**Progress on finding the shear strain between [11-20] and [1-100] that gives Sn2SeS3 (P3m1) the wanted band gap**

At what shear strain between [11-20] and [1-100] does the band gap of Sn2SeS3 (P3m1) come to 0.70 eV, within 0.01 eV? To answer this, we ran calculations with r2SCAN+rVV10 in VASP 6.6.1 at a sequence of settings. We took the crystal structures as relaxed earlier with PBE+D3(BJ). Only the settings 0, +0.75, +1.5 and +2.25 % were available for runs, and no values between them have been computed.

At 0 %, the first calculation returned 0.88 eV. Since the first result was too high and had come from a setting at the edge of the range, every remaining candidate lay on a single side of it. The search moved to +0.75 %, and this run gave 0.82 eV. A straight line through the last two runs reaches the target at about +2.25 %. The nearest available setting is +2.25 %, and the run there gave 0.71 eV. The result matches the target of 0.70 eV within the tolerance, and with three runs made the search was finished.